Mean nearest-neighbour distance of ZnCd3Te4 (P-43m) as a function of share of Te replaced by S

For ZnCd3Te4 (P-43m), the share of Te replaced by S is varied until the mean nearest-neighbour distance lies within 0.007 Å of 2.555 Å. The mean nearest-neighbour distance at each setting is calculated with Stillinger-Weber in LAMMPS. Runs are available only at 0, 25, 50, 75 and 100 %.

We begin at 100 % and obtain 2.439 Å.
A run at one limit of the range gave a value that is too low. The search can only move inward from there. Next comes 50 %, with a result of 2.531 Å.
The last step went the right way but not far enough, so the next run is at 0 %. It gives 2.720 Å.
Between 0 % and 50 % lies the target, so 25 % is run and gives 2.568 Å.
No setting meets the target. The neighbours 25 % and 50 % bracket 2.555 Å without either falling within the tolerance. 25 % comes closest, at 2.568 Å, and linear interpolation places the target near 34 %.